## Screening films with (010) faces for a wanted value of the ionisation energy

This experiment searches 13 films with (010) faces for an ionisation energy of 5.8 eV, allowing 0.2 eV either way. Each candidate is calculated separately with HSE06, using VASP. Lattice and atomic positions were taken from an earlier relaxation carried out with PBE.

Earlier calculations give the band gap for every candidate, as the following table shows.

```
candidate         crystal structure                    film  band gap (eV)
Sc4AlInN6(010)                 Cmmm                  20.2 Å          1.507
ScInS3(010)                      Cm                   7.6 Å          2.530
Al2Ga2InAs5(010)                 Cm                   4.1 Å          2.393
Na2S(010)                      Pnma                   4.3 Å          2.388
Sc2BiN3(010)                   Immm                   7.2 Å          0.942
SiO2(010)                         –   9 Å, O at the surface          3.230
Al2CO(010)                     Ima2                   7.8 Å          1.498
SiGe2C3(010)                     Cm                   9.6 Å          0.493
SnO2(010)                      Pbcn                  11.7 Å          2.444
Si2TeC2O7(010)                    –  8 Å, Te at the surface          2.569
Si4GeSn(010)                   Imm2         4.0 Å, H-capped          2.312
MgSiN2(010)                  Pna2_1                   6.5 Å          3.859
LaInCu2O4(010)                 C2/m                   9.1 Å          2.475
```

In earlier results for films with (010) faces, those with a larger band gap mostly also had a higher ionisation energy. This trend is used to decide which candidate to try next.

Na2S(010) is calculated first, and its ionisation energy is 3.8 eV.

The value is too low. We move to a larger band gap and take SiO2(010) (3.230 eV), which gives 7.7 eV.

Assuming a linear relation through the last two results, the target corresponds to a band gap of about 2.820 eV. The remaining candidate closest to this is Si2TeC2O7(010), with a band gap of 2.569 eV, and it yields 5.9 eV.

With this the search is complete. This crystal meets the target of 5.8 eV within the tolerance.